At which biaxial strain in the (0001) plane does the mean nearest-neighbour distance of In3AsP2 (P3m1) reach 2.584 Å, within 0.001 Å? Calculations with GFN1-xTB in tblite answer this. The choice of setting is limited to -1.5, -1, -0.5 and 0 %.

The calculation at 0 % comes first. It gives 2.587 Å. The result is too high. Recall that stretching a crystal usually moves its atoms apart. We therefore try -1 % and get 2.580 Å. Draw a straight line through the last two results. It meets the target near -0.43 %. So the next run is at -0.5 %, which gives 2.584 Å. This meets the target 2.584 Å. No further runs are needed.